The aim is to find which of 10 bismuth vacancies has a defect formation energy of 1.948 eV, within 0.200 eV. The defect formation energy is calculated for one candidate at a time with PBEsol in the unnamed plane-wave code. Earlier calculations provide the outward shift of the neighbours of each candidate, as listed below.

```
candidate  crystal structure                                                                 defect  mean outward shift of neighbours (Å)
Bi2Se                  P-3m1                             Bi vacancy (site 2 of 4), cell of 35 atoms                                  0.12
SnBi                    Imm2  Bi vacancy, +2.4% biaxial strain in the (100) plane, cell of 31 atoms                                 -0.21
Na3Bi               P6_3/mmc                                           Bi vacancy, cell of 23 atoms                                  0.14
Bi3SbTe6                   –                      Bi vacancy (site 3 of 3), sheet, cell of 19 atoms                                  0.20
PtBi               NiAs type                                           Bi vacancy, cell of 47 atoms                                  0.03
LiBiO3                   R-3                                           Bi vacancy, cell of 39 atoms                                  0.31
InAu3BiSb             P2_1/m                                           Bi vacancy, cell of 23 atoms                                  0.09
NaTi2BiO6                 R3                                           Bi vacancy, cell of 39 atoms                                  0.11
KBi2SbO6                  R3                             Bi vacancy (site 1 of 2), cell of 39 atoms                                  0.30
Ga4CdBi4S                 Cm                             Bi vacancy (site 3 of 4), cell of 29 atoms                                 -0.87
```

Earlier results for bismuth vacancies show that those with a larger outward shift of the neighbours mostly have a higher defect formation energy. This was used to guide the choice of the next candidate.

For the first candidate, the Bi vacancy in KBi2SbO6, the result is 4.939 eV. Too high, so a crystal with a smaller outward shift of the neighbours is tried: the Bi vacancy in PtBi, at 0.03 Å, which gives 2.126 eV. This is within the tolerance, and the search ended after two runs with this crystal.